**Search among crystals of space group R3 for a given minimum direct gap**

The search is for a crystal among 11 crystals of space group R3 whose minimum direct gap is 3.20 eV within 0.10 eV. Calculations with HSE06@PBE in GPAW are done for one candidate at a time. Structural relaxation was done separately with PBEsol, and the relaxed structures were used as input.

The known values of mean atomic mass for all candidates are given in the following table.

```
candidate	mean atomic mass (u)
Y3GaO6	43.24
AlGa2N3	34.74
NaNb2AgO6	41.27
HfZn2SnO6	52.40
ZnCd5Se6	91.77
In2CdGeO6	51.07
ZnCd5S6	68.32
ZnCd5Te6	116.09
KLiTa2O6	50.39
Na2Li2Ta3NbO12	44.38
YIn3O6	52.94
```

Since earlier results for crystals of space group R3 show that a smaller minimum direct gap is mostly found together with a higher mean atomic mass, the candidates were chosen accordingly. For HfZn2SnO6, taken as the first candidate, 4.57 eV is obtained. This is too high, so a crystal with a higher mean atomic mass is taken next: ZnCd5S6, with a mean atomic mass of 68.32 u. It gives 2.25 eV. A straight line through the last two results puts the target at a mean atomic mass of about 61.80 u. Of the remaining candidates, YIn3O6 comes nearest (52.94 u), and it gives 3.54 eV. No crystal meeting the criterion was identified in three runs. The required mean atomic mass is estimated to lie between 52.94 u and 68.32 u, judging from the results obtained and the rule followed in the search. None of the candidates not yet computed has a value in that range. The best result was recorded for YIn3O6: 3.54 eV.